I looked for a band gap of 5.2 eV, within 0.1 eV, among 13 crystals that contain rubidium. Each candidate was calculated in turn, using LDA in ABINIT. The structures were relaxed first, with PBE. These calculations used them as they were. Each candidate's mean atomic mass was already available:

```
candidate          structure  mean atomic mass (u)
CsRbScInF6             F-43m                  49.2
RbClO3                   R3m                  33.8
RbMgF3      cubic perovskite                  33.4
RbAlSiO4                P6_3                  29.2
RbInSiO4                P6_3                  41.8
RbAlO2                Pna2_1                  36.1
RbLiTa2O6               Amm2                  55.0
RbMg2AgF6             P4/mmm                  35.6
RbBiO2                  R-3m                  81.6
Rb2ScInF6              Fm-3m                  44.5
RbMgCl3             P6_3/mmc                  43.2
CsRbMg2Cl6             P-6m2                  48.0
CsRbCl2O6                R3m                  38.5
```

Earlier results for crystals that contain rubidium show that those with a higher mean atomic mass mostly have a smaller band gap. I used that to pick the next candidate. The first candidate was CsRbScInF6. Its band gap came out at 4.0 eV. The value was too low, so the next candidate needed a lower mean atomic mass. CsRbCl2O6 has 38.5 u. Its result was 5.2 eV. This one fits, so I stopped here.